We seek the strain along [001] under uniaxial stress for which the calculated volume per atom of SrTe (rock salt) equals 38.0 Å³ within 0.1 Å³. All runs use rSCAN in GPAW. Calculations are available only at the following settings: -2.4, -1.2, 0, +1.2 and +2.4 %.

The search starts at -2.4 %. The result there is 37.0 Å³. The current value is too low, and stretching a crystal usually gives it more volume. Accordingly, 0 % is chosen next. It gives 37.7 Å³. A linear estimate gives about +1.0 %. The next run uses the nearest available setting, +1.2 %, and yields 38.0 Å³. This agrees with the target of 38.0 Å³ to within the tolerance, which ends the search after three runs.

For reference, the runs described so far are listed below in chronological order.

| strain (%) | volume per atom (Å³) |
|---|---|
| -2.4 | 37.0 |
| 0 | 37.7 |
| 1.2 | 38.0 |